The question is at which biaxial strain in the (100) plane the density of Zn5HgTe6 (Cm) reaches 6.337 g/cm³, within 0.010 g/cm³. We answer it with Stillinger-Weber calculations in LAMMPS 22 Jul 2025. Only -3, -2, -1 and 0 % are possible settings for a run here.

The first run, at 0 %, gives 6.128 g/cm³. So far the result is too low. The physics helps here: stretching a crystal usually lowers its density. Following that, we run −1 % and obtain 6.197 g/cm³. From the last two runs, a straight line gives about −3.0 %. Closest available is −3 %, which gives 6.340 g/cm³. The result matches 6.337 g/cm³ within the tolerance, which ends the search after three runs.

Laid out in one table, in the order they were done, the runs look like this:

| strain (%) | density (g/cm³) |
|---|---|
| 0 | 6.128 |
| −1 | 6.197 |
| −3 | 6.340 |